In this example, the question is at which strain along [0001] under uniaxial stress the transverse strain of AlIn4P5 (R3m) reaches -0.258 %, within 0.050 %. To answer it, we run calculations with PBEsol in VASP 6.6.1. In this tutorial, the only settings we can run are -2, -1, +1 and +2 %.

Starting at -1 %, the result is 0.237 %. So far the value is too high. Since a crystal that is stretched in one direction usually shrinks across it, the next setting should lie on the side this points to, so we try +1 %. It gives -0.228 %. Since this lies within the tolerance, no further runs are needed.